The search here runs through 11 crystals of space group P6_3/m, looking for a density of 6.385 g/cm³ within 0.100 g/cm³. Each candidate is calculated in turn with PET-MAD-S 1.6, using UPET. Already on hand for all candidates is the mean atomic mass, given below.

```
candidate   mean atomic mass (u)
Ba4Nb2O9                      59
Sn3As4                        94
Sn3N4                         59
Lu3Ru2                       145
Cs2TiGe3O9                    45
LaI3                         130
Nb3Se4                        85
Ti4Al3                        39
BCl3                          29
Ge3N4                         39
BiCl3                         79
```

Previous results offer a hint for crystals of space group P6_3/m: where the mean atomic mass is higher, the density is mostly higher too.

The search starts with Ti4Al3, which gives 3.946 g/cm³.

To bring the value up, a crystal with a higher mean atomic mass is chosen: Nb3Se4, at 85 u. It gives 6.380 g/cm³.

That matches the target of 6.385 g/cm³, so this crystal is the one sought.